This search goes through 11 crystals of three elements, calculating one density at a time with r2SCAN+D3(BJ) in the unnamed plane-wave code, until one comes within 0.2 g/cm³ of 5.8 g/cm³. The table below lists the mean atomic mass of each candidate, which is already known.

| candidate | structure | mean atomic mass (u) |
|---|---|---|
| GaInTe3 | Cmc2_1 | 113 |
| TiTaSe4 | P-6m2 | 91 |
| Se3C4N5 | P-1 | 30 |
| Zn3CdO4 | Amm2 | 47 |
| WTeSe | Pnma | 130 |
| AgGaS2 | I-42d | 60 |
| MgGeN2 | P3m1 | 31 |
| Mo5Te2Se8 | Cm | 91 |
| AlAuO2 | P4/mmm | 64 |
| Bi4Sb2Te9 | C2/m | 149 |
| Ti3CN2 | P-3m1 | 31 |

For crystals of three elements, a higher mean atomic mass has mostly gone together with a higher density in earlier results, and this helps us decide which candidate to try.

We begin with Ti3CN2. Its density comes out as 5.3 g/cm³.

The value lies below the target. We therefore choose a crystal with a higher mean atomic mass, namely Zn3CdO4 (47 u), which gives 5.8 g/cm³.

The search ends here, as this crystal matches what we were looking for.